# Finding the crystal among films that contain magnesium with the wanted electron affinity

Among 10 films that contain magnesium, we are looking for an electron affinity of 4.0 eV, within 0.1 eV, calculating one candidate after another with PBE in VASP.

The table below collects the band gap of each candidate, taken from earlier calculations.

| candidate | crystal structure | film | band gap (eV) |
|---|---|---|---|
| MgZnTe2(110) | Pmc2_1 | 7.8 Å | 2.10 |
| Mg5Se2S3(11-20) | R3m | 8.2 Å | 3.01 |
| MgH2(001) | rutile | 9.0 Å | 3.41 |
| Mg2Si(110) | antifluorite | 9.0 Å | 0.55 |
| MgTe(11-20) | wurtzite | 11.5 Å | 2.60 |
| MgZnCdO3(001) | – | 9 Å, Cd at the surface | 0.19 |
| MgSiAs2(010) | Pna2_1 | 12.6 Å | 1.35 |
| MgWO4(010) | P2/c | 17.3 Å | 3.42 |
| MgZnO2(010) | C2/m | 6.1 Å | 0.99 |
| MgMnS2(010) | Cm | 7.3 Å | 0.60 |

For films that contain magnesium, past results suggest that a smaller electron affinity usually comes with a larger band gap. We pick candidates with that in mind.

First up is MgMnS2(010), with an electron affinity of 4.5 eV.

The result is above the target, so the next pick has a larger band gap. That is MgSiAs2(010), with 1.35 eV, and it gives 4.0 eV.

This crystal meets the target of 4.0 eV, which completes the search.